This section finds the biaxial strain in the (001) plane that gives ScSi4Sn3 (Pm-3m) a strain normal to the plane of 0.296 %, within 0.050 %. All runs used PBEsol as implemented in SIESTA. Only -1.5, -0.75, +0.75 and +1.5 % are available as settings for the runs.

The first run, at −1.5 %, gives 0.460 %. The current result is too high. Because a crystal that is stretched in a plane usually gets thinner across it, the search moved to +0.75 %, which gave −0.302 %.

A straight line through the last two runs reaches the target at about −1.02 %. The nearest available setting is −0.75 %, which gives 0.266 %. The target was 0.296 %, and this result is within the tolerance. The search ended after three runs.

The following table gives every run, in the order in which it was carried out.

```
strain (%)  normal strain (%)
−1.5                    0.460
0.75                   −0.302
−0.75                   0.266
```